**Exercise: finding a target effective electron mass among crystals that contain bismuth**

The task is to find, among 12 crystals that contain bismuth, one with an effective electron mass of 0.37 mₑ within 0.04 mₑ. Candidates are calculated one after another using r2SCAN+rVV10 in VASP 6.6.1. Structural relaxation was done beforehand, with rev-vdW-DF2. From previous calculations we already know the minimum direct gap of each candidate. These values are collected in the following table.

| candidate | structure | minimum direct gap (eV) |
|---|---|---|
| Ba2Bi2Se5 | P-3m1 | 0.7 |
| Ca2TaBiO6 | Pmm2 | 2.3 |
| Ba2TaBiO6 | Pmm2 | 2.6 |
| GeBi2Sb2S7 | P-3m1 | 0.6 |
| SnBiSbTe4 | P2_1/m | 0.4 |
| PbBi2Se4 | R-3m | 0.6 |
| Sn2BiSb3Te8 | Pm | 0.3 |
| GeBi3SbS7 | P3m1 | 0.7 |
| Ge2Bi3SbTe8 | Pm | 0.6 |
| TaSn2BiO6 | Pmm2 | 2.0 |
| Bi2SeO2 | R3m | 1.5 |
| Sr2Bi2Se5 | P-3m1 | 0.9 |

Among crystals that contain bismuth, a larger minimum direct gap has mostly gone with a larger effective electron mass in earlier results. This helps us decide which candidate to try.

First, Ge2Bi3SbTe8 is calculated, giving an effective electron mass of 0.11 mₑ.

The value lies below the target, and the next choice is therefore Sr2Bi2Se5, with a larger minimum direct gap of 0.9 eV. Its result is 0.24 mₑ.

Too low. A larger minimum direct gap should help, so Bi2SeO2 is next, with a minimum direct gap of 1.5 eV. It gives 0.36 mₑ.

As this falls within the tolerance, the search ends with this crystal, after three runs in total.